Which of 14 crystals of space group Cm that contain carbon has a maximum zone-centre phonon frequency without LO shift of 792.31 cm⁻¹, within 10.00 cm⁻¹, is determined with PET-MAD-S 1.6 in UPET, the maximum zone-centre phonon frequency without LO shift being calculated for one candidate at a time. The table below lists the mean nearest-neighbour distance of the candidates as known from earlier calculations.

| candidate | mean nearest-neighbour distance (Å) |
|---|---|
| Si3Ge2PbC2 | 2.1080 |
| TaWCN | 2.1945 |
| Si3GeC2 | 1.9808 |
| Ti4TaW3C4 | 2.0999 |
| Si4GeC | 2.0856 |
| Ta2Nb3CN4 | 2.2110 |
| HfTa2Nb3C6 | 2.2338 |
| TiTaCN | 2.1482 |
| HfSi3Ge2C2 | 2.0649 |
| Ta2W3CN4 | 2.1908 |
| HfSi4C5 | 1.9026 |
| Ta2V3CN4 | 2.0909 |
| Zr3HfC2N2 | 2.3012 |
| Si7C5 | 1.8669 |

The choice is guided by earlier results for crystals of space group Cm that contain carbon, in which those with a larger mean nearest-neighbour distance mostly have a lower maximum zone-centre phonon frequency without LO shift.

A maximum zone-centre phonon frequency without LO shift of 545.32 cm⁻¹ is obtained for the first candidate, Ta2W3CN4. The result falls short of the target, and a candidate with a smaller mean nearest-neighbour distance is therefore chosen, namely HfSi4C5 (1.9026 Å). It yields 883.86 cm⁻¹. From a linear estimate through the last two results, the target corresponds to a mean nearest-neighbour distance of about 1.9805 Å. The closest remaining candidate is Si3GeC2, with 1.9808 Å, which yields 794.47 cm⁻¹. The target value of 792.31 cm⁻¹ is reached with this crystal, after three runs in total.